### Selection of crystals that contain beryllium by volume per atom

Which of 11 crystals that contain beryllium has a volume per atom of 14.9 Å³, within 0.3 Å³? The volume per atom is calculated for one candidate at a time with r2SCAN in VASP 6.6.1. The table lists the known mean atomic mass of every candidate.

| candidate | mean atomic mass (u) |
|---|---|
| Be2Si (antifluorite) | 15.37 |
| BeAg2GeS4 (I-42m) | 53.20 |
| CaBe2P2 (P-3m1) | 24.01 |
| ZnBe2F6 (C222) | 21.93 |
| NaBeAs (P6_3/mmc) | 35.64 |
| BeCdSeS (Pmm2) | 58.11 |
| Ba2BeN2 (I4/mmm) | 62.34 |
| BeCd3Se4 (P-43m) | 82.77 |
| ZrBeSi (P6_3/mmc) | 42.77 |
| BeSe (rock salt) | 43.99 |
| BeMoO4 (F-43m) | 28.16 |

Earlier results for crystals that contain beryllium show that those with a higher mean atomic mass mostly have a larger volume per atom, which guides the choice of candidates. The first calculation, of Ba2BeN2, yields 20.4 Å³. The value is too high. NaBeAs is calculated next, because its mean atomic mass of 35.64 u is lower. The result is 18.6 Å³. Too high, so the search turns to a lower mean atomic mass, choosing Be2Si (15.37 u), which gives 12.3 Å³. A straight line through the last two results puts the target at a mean atomic mass of about 23.74 u. Of those left, CaBe2P2 comes nearest (24.01 u) and gives 16.1 Å³. The last two results, joined by a straight line, point to a mean atomic mass near 21.28 u. Among those left, ZnBe2F6 at 21.93 u is closest, and it gives 14.9 Å³. The search ends with ZnBe2F6, whose value of 14.9 Å³ meets the target.